Using GPAW 26.7.0 with PBEsol, we search for the share of In replaced by Ga at which the maximum zone-centre vibration frequency of InSb (zinc blende) comes to 216.2 cm⁻¹ within 2.0 cm⁻¹. The calculations are limited to a fixed set of settings, namely 0, 25, 50, 75 and 100 %.

At 25 %, the starting point, the result is 195.7 cm⁻¹. Since the result is too low and the direction is not yet known, a second run at 50 % is needed. It yields 203.7 cm⁻¹. From a linear estimate based on the last two runs, the target lies at about 89 %. Running at 100 %, the nearest available setting, yields 219.9 cm⁻¹. With the target bracketed by 50 % and 100 %, a run at 75 % is the natural next step, and it gives 209.9 cm⁻¹. No available setting works here. The neighbouring settings 75 % and 100 % bracket the target of 216.2 cm⁻¹, yet both miss it by more than the tolerance. The closest result comes from 100 %, at 219.9 cm⁻¹. Drawing a straight line between the two results puts the target at roughly 91 %.